We screened 13 films with (11-20) faces for an electron affinity of 2.272 eV, within 0.090 eV, by calculating one candidate at a time with PBE in Quantum ESPRESSO 7.5.

The band gap of each candidate, known from earlier calculations, is listed below.

```
candidate	crystal structure	film	band gap (eV)
Y2SeO2(11-20)	P-3m1	7.7 Å	2.13
Al2AsP(11-20)	P3m1	7.9 Å	1.83
CuSi2P3(11-20)	P3m1	3.8 Å	0.86
Al2Ga2AsP3(11-20)	R3m	7.9 Å	1.29
CuInS2(11-20)	P3m1	7.9 Å	0.35
Al3Sb2As(11-20)	P3m1	8.6 Å	0.86
NaCuCl2(11-20)	P3m1	4.1 Å	2.02
Sc3Al2GaN6(11-20)	–	9 Å, Ga at the surface	0.98
ZnHgSe2(11-20)	P3m1	6.3 Å	1.43
Al5As4P(11-20)	R3m	4.0 Å	1.99
MgBeO2(11-20)	P3m1	6.1 Å	3.52
SiSn(11-20)	P3m1	6.4 Å, H-capped	1.24
ZnCdHgS3(11-20)	P3m1	8.2 Å	1.41
```

Earlier results for films with (11-20) faces showed that those with a larger band gap mostly had a smaller electron affinity. This trend guided the choice of candidates. The search started with Al5As4P(11-20) and obtained 3.708 eV. Since the value exceeded the target, the next candidate was chosen with a larger band gap. The calculation for MgBeO2(11-20) (3.52 eV) yielded 2.097 eV. The result fell short of the target, so a candidate with a smaller band gap was calculated next. For Y2SeO2(11-20), with 2.13 eV, the result was 2.265 eV. This crystal was therefore identified as the one sought, and the search ended after three runs.